rVV10 calculations in the unnamed code are used to find, among 14 crystals of space group Pm, one with an effective hole mass of 1.31 mₑ. A result within 0.06 mₑ counts as a match. Candidates are calculated one by one.

The minimum direct gaps of the candidates come from earlier calculations. They are as follows.

| candidate | minimum direct gap (eV) |
|---|---|
| Ge4Sn4TeSe7 | 0.707 |
| Bi4Se3S3 | 1.064 |
| Ge4TeSe2S | 0.735 |
| WMo3S12 | 0.980 |
| Pt2Sn2Se5S3 | 0.929 |
| Mo4Te7Se | 0.781 |
| Mo2SeS3 | 1.438 |
| Ge7SnSe7S | 0.774 |
| CdSn5O6 | 1.395 |
| Ge6Sn2Te3Se5 | 0.588 |
| SnPb5O6 | 1.598 |
| WMo3O12 | 2.327 |
| WMo3Se12 | 0.330 |
| Pb4Te2SeS | 0.576 |

Earlier data on crystals of space group Pm link the minimum direct gap to the effective hole mass. A larger minimum direct gap there mostly means a larger effective hole mass. This directs the search. SnPb5O6 is calculated first. It gives 1.76 mₑ. This is too high. A crystal with a smaller minimum direct gap is next: Bi4Se3S3, with 1.064 eV. It gives 0.76 mₑ. A linear estimate from the last two results gives a minimum direct gap of about 1.358 eV. The closest remaining candidate is CdSn5O6, at 1.395 eV. The result is 1.29 mₑ. That is close enough to 1.31 mₑ. This crystal is the one looked for.